Screening crystals that contain oxygen for a set value of effective hole mass

The goal is a crystal with an effective hole mass of 1.3 mₑ, within 0.1 mₑ, from among 12 crystals that contain oxygen. Each candidate is computed separately using PBEsol+D3 in SIESTA. The band gap of each candidate is known from earlier calculations and is listed below.

```
candidate   structure  band gap (eV)
MgSn3O4          I4mm           1.21
Mg2Zn3CdO6       P3m1           1.44
MgZn2CdO4        Ima2           0.95
SrCaO4           I422           2.47
CdSnO3            R-3           0.85
CO2              C2/c           6.71
ZnSnO3            R32           0.98
SiGe3O8          Immm           1.91
Lu2SO2           Ima2           2.21
Mg3Zn3SeO5        R32           0.90
Sr2Sb2S3O2       C2/m           0.85
Ca6Si2SO         C2/m           0.55
```

Previous results for crystals that contain oxygen relate the two properties. Those with a larger band gap mostly have a larger effective hole mass, and this directs the choice. Starting with Mg3Zn3SeO5, the result is 0.8 mₑ. A value below the target calls for a larger band gap. The choice is Lu2SO2, whose band gap is 2.21 eV, and its result is 1.6 mₑ. The last two results, taken on a straight line, point to a band gap near 1.72 eV. The next candidate is therefore SiGe3O8, at 1.91 eV, which gives 1.3 mₑ. The target was 1.3 mₑ. This crystal meets it within the tolerance, so the search stops here.